Searching crystals that contain indium for a target minimum direct gap

The aim is to find which of 13 crystals that contain indium has a minimum direct gap of 0.28 eV to within 0.07 eV. Candidates are taken one at a time and calculated with HSE03 in VASP. We took the structures as relaxed with PBEsol and did not relax them again.

The mean atomic mass is known beforehand for all candidates and is given in the following table.

```
candidate     structure  mean atomic mass (u)
Al2InAs2P          P3m1                    58
MgSc2In2CdO8         Pm                    42
GaInSb2           P-4m2                   107
Al2Ga3InSb6        P31m                    92
AlIn3As3P          P3m1                    78
YSc4InN6           P4mm                    39
GaInAsP            Pmm2                    73
Al2InBN4           P3m1                    29
YSc2InN4         I4/mmm                    44
GaInN2            P-4m2                    53
GaInCu2Se4          I-4                    78
GaInAs2             R3m                    84
Ga2InN3            Immm                    49
```

In crystals that contain indium, as earlier results show, the minimum direct gap mostly decreases as the mean atomic mass becomes higher. This served as our guide in the search.

1. The search begins with Al2Ga3InSb6. Its minimum direct gap is 0.51 eV.
2. Since the value is too high, the next choice is GaInSb2, with a higher mean atomic mass of 107 u. Its result is 0.29 eV.

This crystal is the one the search was after. Finding it took two runs in total.